### Finding the right band gap among crystals that contain zinc

We search 11 crystals that contain zinc for a band gap of 2.472 eV, within 0.080 eV, calculating one candidate after another with G0W0@PBEsol as implemented in VASP 6.6.1. The structures used here come from a prior relaxation with HSE06.

Each candidate's mean atomic mass is known in advance, as the following table shows.

```
candidate   structure  mean atomic mass (u)
Mg3ZnSe2S2         Pm                    45
TiZn2SnO6          R3                    39
Mg2ZnCdTe4         Cm                    92
Mg3ZnS4         P-43m                    33
HfZn2SnO6          R3                    52
MgZnSe2           R3m                    62
ZnBeTeSe         Ima2                    70
Mg3ZnSe2S2       Cmm2                    45
Mg3ZnSe4        P-43m                    57
Zn2SiSnO6          R3                    37
Zn2GeSnO6          R3                    42
```

The choice is guided by earlier results for crystals that contain zinc: those whose mean atomic mass is higher mostly have a band gap that is smaller.

Starting with Mg3ZnSe2S2 (Pm), the calculation gives 3.639 eV.

That is too high, so we turn to a crystal with a higher mean atomic mass: MgZnSe2, whose mean atomic mass is 62 u. It gives 2.703 eV.

The last two results, joined by a straight line, suggest a mean atomic mass of about 66 u. The closest remaining match is ZnBeTeSe (Ima2), with 70 u, giving 2.390 eV.

Taken together, the results and the rule behind the search suggest that the wanted crystal has a mean atomic mass somewhere between 62 u and 70 u. Among the candidates not yet tried, there is none in that range, and so the search closes without a match. Of everything computed, ZnBeTeSe (Ima2)'s 2.390 eV came nearest.